Searching crystals that contain boron for a given mean nearest-neighbour distance

Among 13 crystals that contain boron, one with a mean nearest-neighbour distance of 2.2625 Å, within 0.0200 Å, is wanted. Calculations with MACE-MPA-0 in MACE treat one candidate at a time. For each candidate, the mean atomic mass is known in advance, as listed below.

| candidate | structure | mean atomic mass (u) |
|---|---|---|
| Nb2BO | R-3m | 53.2 |
| Al2CoB6 | R-3m | 19.8 |
| K3Nb3B2O12 | P-62m | 30.5 |
| CrAl2B6 | R-3m | 19.0 |
| MnCoB2 | P2_1/m | 33.9 |
| Al7BN8 | Cm | 19.5 |
| Co2MoB4 | Immm | 36.7 |
| Al4B2As5P | Cm | 44.6 |
| VMn3Al2B4 | Cm | 31.3 |
| Al2B4P3N3 | C2 | 19.3 |
| VCrB4 | Pmma | 24.4 |
| V4AlGaB4 | Cmmm | 34.4 |
| Fe3CoB2 | Fmm2 | 41.3 |

In earlier results for crystals that contain boron, the mean atomic mass and the mean nearest-neighbour distance mostly rise together, so a higher mean atomic mass points to a larger mean nearest-neighbour distance. This rule informs the choice. For Al2B4P3N3, the first candidate, the calculation yields 1.7551 Å. This is too low, so a crystal with a higher mean atomic mass comes next. It is Nb2BO, with a mean atomic mass of 53.2 u, and it gives 2.2562 Å. This lies within the tolerance. This crystal is the one that was sought.